Finding the pressure that sets the minimum optical phonon frequency of CoSi2 (fluorite)

Which pressure brings the minimum optical phonon frequency of CoSi2 (fluorite) to 335.43 cm⁻¹ within 2.00 cm⁻¹? Runs with PBE in CP2K 2026.2 answer this. Calculations exist for 0, 3, 6 and 12 GPa and for no other settings.

First run: 3 GPa, giving 339.42 cm⁻¹. The value is too high, but the direction is not yet known. A second run at 6 GPa gives 349.47 cm⁻¹.

This step moved away from the target. A run at 0 GPa, on the opposite side, gives 328.74 cm⁻¹. Between 0 GPa and 3 GPa there is no further setting to try. Their results enclose the target of 335.43 cm⁻¹, yet neither meets the tolerance. The best is 3 GPa, at 339.42 cm⁻¹. A linear estimate puts the target at about 1.9 GPa.

All runs described above are listed here in order.

\begin{tabular}{lr}
\hline
pressure (GPa) & min. optical phonon at Γ (cm⁻¹) \\
\hline
3 & 339.42 \\
6 & 349.47 \\
0 & 328.74 \\
\hline
\end{tabular}